For 11 crystals that contain aluminium, the aim is to find one with a minimum direct gap of 4.009 eV (tolerance 0.100 eV). The minimum direct gap was obtained one candidate at a time, using PBEsol in the unnamed code. From earlier calculations, formation energy is available for every candidate and is given in the table below.

```
candidate   structure  formation energy (eV/atom)
Al2CuAgTe4        I-4                      -0.288
AlGaIn3N5          Cm                      -0.362
AlGa5P6            Cm                      -0.437
Al3GaInN5         R3m                      -0.914
AlGaInSb2P     C222_1                      -0.162
LuAl2BiO6      P4/mmm                      -2.629
AlInS2           C2/c                      -0.805
TaAlO4       I4_1/amd                      -2.897
MgAl4As4Se        R3m                      -0.569
Y2Al5GaN8      P4/mmm                      -1.033
AlGa4As2P3        R3m                      -0.393
```

For crystals that contain aluminium, earlier results show that a higher formation energy mostly goes with a smaller minimum direct gap. This was used to guide the choice.

A first calculation for Al3GaInN5 yields 1.086 eV.

Too low a value is obtained, so the search moves to a lower formation energy. TaAlO4, at -2.897 eV/atom, gives 3.953 eV.

This crystal is thus the one that was sought, found after two runs.